For TiSi (Cmmm), the biaxial strain in the (010) plane that gives a mean nearest-neighbour distance of 2.594 Å, within 0.003 Å, is sought with MACE-MPA-0 calculations in MACE. The search is limited to runs at -1, -0.5, 0, +0.5 and +1 %.

Starting at 0 % gives 2.607 Å.

Because stretching a crystal usually moves its atoms apart, a value that is too high points to −0.5 %. That setting gives 2.594 Å.

That meets the target of 2.594 Å within tolerance. The search stops here, after two runs.